The task is to find which of 15 crystals of space group Imm2 that contain phosphorus has a volume per atom of 29.38 Å³, within 0.40 Å³. For this, the volume per atom of one candidate after another is calculated with PBE, using VASP 6.6.1.

For all candidates, the mean atomic mass is known in advance. It is given in the table below.

```
candidate,mean atomic mass (u)
Al7Sb4P3,54.92
Al3As2P,43.63
Zn3Ge3P4I4,74.68
Al3SbAsP,51.43
Al2In3P5,55.33
Al3AsP2,36.30
GaIn2AsP2,72.71
Zn3Ge3P4Cl4,48.55
GaIn4AsP4,72.78
Al2In3Sb3P2,82.57
Zn3Ge3P4Br4,61.25
Zn3Ge3P4F4,43.85
Al5As4P,46.56
In3SbP2,88.03
Nb3AsP2,69.26
```

Earlier results for crystals of space group Imm2 that contain phosphorus show that those with a higher mean atomic mass mostly have a larger volume per atom. This is used to guide the choice of the next candidate.

To begin with, the volume per atom of Al3As2P is calculated. It is 22.60 Å³. This result is too low, so a crystal with a higher mean atomic mass is chosen next: Zn3Ge3P4I4, whose mean atomic mass is 74.68 u. It gives 26.73 Å³. A higher mean atomic mass should bring the value up, so In3SbP2 is chosen, with 88.03 u. Its result is 29.45 Å³. With this crystal the target is reached, so no further candidates need to be calculated.